For TiSi2 (Fddd), we search for the pressure that gives a mean nearest-neighbour distance of 2.516 Å, within 0.002 Å. Each run uses r2SCAN in GPAW 26.7.0. Only 0, 3, 6 and 9 GPa are available as settings for the runs.

We start at 9 GPa and get 2.493 Å.

With the value too low, we turn to 3 GPa, because pressure usually brings the atoms closer together. This run gives 2.517 Å.

With this result inside the tolerance, the search is complete.